**Searching among crystals of three elements for a given transverse speed of sound**

Among 12 crystals of three elements, one is sought whose transverse speed of sound equals 3.413 km/s to within 0.060 km/s. Candidates are calculated one by one with PBEsol in the unnamed plane-wave code. Known values of mean atomic mass for the candidates are listed below.

| candidate | mean atomic mass (u) |
|---|---|
| CuAuGe2 (P-3m1) | 101 |
| CsCrS2 (R-3m) | 62 |
| CoNiPt4 (P4/mmm) | 150 |
| HfMoN2 (P312) | 76 |
| TiVB2 (P4/mmm) | 30 |
| NiPt3Si4 (Pm) | 95 |
| SiGe2Sn (Pmm2) | 73 |
| Al2RhIr (P3m1) | 87 |
| FeSbI (Pmn2_1) | 102 |
| ScPO4 (I-4) | 23 |
| Ta6RhIr (Pm-3) | 173 |
| LiAlSi (P4/nmm) | 21 |

Among crystals of three elements, a higher mean atomic mass has mostly gone with a lower transverse speed of sound in earlier results. The choice of candidates follows this.

1. The calculation for Ta6RhIr, the first candidate, yields 2.690 km/s.
2. Since the value is too low, the search moves to a lower mean atomic mass. CoNiPt4, with 150 u, gives 2.444 km/s.
3. The value for CoNiPt4 went against the rule of thumb, away from the target. This shows that the mean atomic mass does not account for everything. The search carries on. To raise the value, a candidate with a lower mean atomic mass is taken: NiPt3Si4, at 95 u. The result is 2.709 km/s.
4. The value lies below the target. Next comes CsCrS2, which has a lower mean atomic mass, namely 62 u, and gives 2.768 km/s.
5. A value below the target calls for a lower mean atomic mass. The choice is ScPO4, whose mean atomic mass is 23 u, and its result is 2.950 km/s.
6. The result falls short of the target. The next candidate should have a lower mean atomic mass, and LiAlSi, at 21 u, is chosen. It yields 3.372 km/s.

This crystal fulfils the condition. The search ends after six runs.